At which biaxial strain in the (001) plane does the maximum zone-centre phonon frequency without LO shift of PtS (P4_2/mmc) come to 402.6 cm⁻¹, within a tolerance of 2.0 cm⁻¹? Calculations with SevenNet-0, carried out in SevenNet, are used to answer this. Runs were possible at -2, -1, 0, +1 and +2 % only, and the discussion below is confined to these settings.

Beginning at 0 %, the first run returns 389.2 cm⁻¹. This value is below the target, and a single run does not reveal in which direction the setting should change. A second calculation is therefore made at −2 %, giving 376.4 cm⁻¹. A straight line through the last two results reaches the target at about +2.1 %. The nearest available setting is +2 %, which gives 406.8 cm⁻¹. Drawing a straight line through the two most recent results, the target would be met at approximately +1.4 %. The calculation is therefore made at +1 %, the nearest available setting, and gives 397.6 cm⁻¹. The results for the adjacent settings +1 % and +2 % bracket the target of 402.6 cm⁻¹, and no setting lies between them. Since neither result is within the tolerance, the search concludes without success. The best available setting is +2 %, which gives 406.8 cm⁻¹, while linear interpolation places the target at about +1.5 %.